Find the pressure for which the minimum direct gap of HgSO4 (F-43m) is 4.117 eV, to within 0.060 eV. The minimum direct gap comes from HSE06@PBE calculations in GPAW 26.7.0. The crystal structures were relaxed beforehand with PBE, a different method from the one used here. The available settings are 0, 2, 4, 6 and 8 GPa. There are no runs at any other setting.

The first run is at 0 GPa and gives 3.735 eV. We started at one end of the settings and landed too low. So the search continues on the only side left, with 4 GPa, giving 4.403 eV. A linear estimate from the last two runs gives about 2.3 GPa. The closest available setting is 2 GPa, and it gives 4.097 eV. That meets the target of 4.117 eV within the tolerance, which ends the search.